Control of the mean nearest-neighbour distance of Na2CaIN (P4/mmm) through the strain along [100] under uniaxial stress

The question here is at which strain along [100] under uniaxial stress the mean nearest-neighbour distance of Na2CaIN (P4/mmm) reaches 2.6118 Å, within 0.0010 Å. I answered it with PBE calculations in CP2K. Only a fixed set of settings could be run, namely -3, -1.5, 0, +1.5 and +3 %.

A first run at 0 % resulted in 2.6285 Å.

It is known that stretching a crystal usually moves its atoms apart. Because the current value was too high, this pointed to -1.5 % as the next setting, and the run there gave 2.6199 Å.

According to a linear estimate, the target lies at about -2.9 %. The run at -3 %, as close to this as the settings allow, gave 2.6115 Å.

This is within the tolerance, so the search ended there after three runs.

The runs described above are listed below in the order in which I carried them out.

| strain (%) | mean nearest-neighbour distance (Å) |
|---|---|
| 0 | 2.6285 |
| -1.5 | 2.6199 |
| -3 | 2.6115 |